The task is to find, among 11 crystals of space group R3m, one with a minimum optical phonon frequency of 64.03 cm⁻¹, to within 5.00 cm⁻¹. Each candidate is calculated separately with PBE in VASP.

The mean atomic mass of each candidate is already known and is listed in the table below.

```
candidate     mean atomic mass (u)
Mg2AsCl                      39.75
AlGaO3                       28.94
Ga4SbAsP2                    67.19
Al4SbAsP2                    45.82
Al2Ga3Sb3As2                 77.83
Ga4InN5                      46.37
In4SbAsP2                    89.74
Al4As3P                      45.46
Al2O3                        20.39
LiAlSe2                      47.97
Al5As4P                      46.56
```

For crystals of space group R3m, previous results suggest a simple guide: where the mean atomic mass is higher, the minimum optical phonon frequency is mostly lower. The candidates are picked with this in mind.

We begin with Al2O3. Its minimum optical phonon frequency comes out as 220.22 cm⁻¹. Since the result lies above the target, we turn to a crystal with a higher mean atomic mass. This is Ga4SbAsP2, at 67.19 u, and it gives 42.16 cm⁻¹. That is too low, so the next candidate has a lower mean atomic mass: Al5As4P, with 46.56 u. It gives 52.91 cm⁻¹. Joining the last two results by a straight line, the target falls at a mean atomic mass of roughly 25.22 u. Among those left, AlGaO3 with 28.94 u is nearest, and its result is 170.20 cm⁻¹. A linear estimate from the last two results places the target near a mean atomic mass of 44.89 u. The closest remaining candidate is Al4As3P, at 45.46 u. It gives 60.98 cm⁻¹. This crystal is the one that was looked for, so the search ends here.